## Strain along [0001] under uniaxial stress required for a target mean nearest-neighbour distance of SiGe7 (P3m1)

Target: a mean nearest-neighbour distance of 2.428 Å for SiGe7 (P3m1), within 0.002 Å, set by strain along [0001] under uniaxial stress. Runs use PBEsol in GPAW. Runs can be performed at -4.5, -3, -1.5 and 0 % and at no other setting.

A first run at −1.5 % yields 2.424 Å.

With the value too low and given that stretching a crystal usually moves its atoms apart, the next run uses 0 %. It gives 2.435 Å.

The search ends without a match. Settings −1.5 % and 0 % are neighbours whose results bracket 2.428 Å, yet both fall outside the tolerance. Closest is −1.5 %, at 2.424 Å, and a straight line between the two results meets the target near −1.0 %.